The minimum direct gap of HgTe (zinc blende) as a function of thickness of a film with (100) faces

For HgTe (zinc blende), we seek the thickness of a film with (100) faces giving a minimum direct gap of 1.2 eV, with a tolerance of 0.1 eV, from PBEsol calculations carried out in VASP 6.6.1. Calculations are available only at 4.6, 6.9, 9.2 and 11.5 Å.

We begin at 9.2 Å, which gives 0.6 eV. This is below the target, and a single run does not show which way to move, so a second run is made at 6.9 Å. It gives 0.7 eV. We continue in the same direction to 4.6 Å, since the previous step did not go far enough. This gives 1.3 eV. The target of 1.2 eV is thus met within the tolerance, and the search stops here.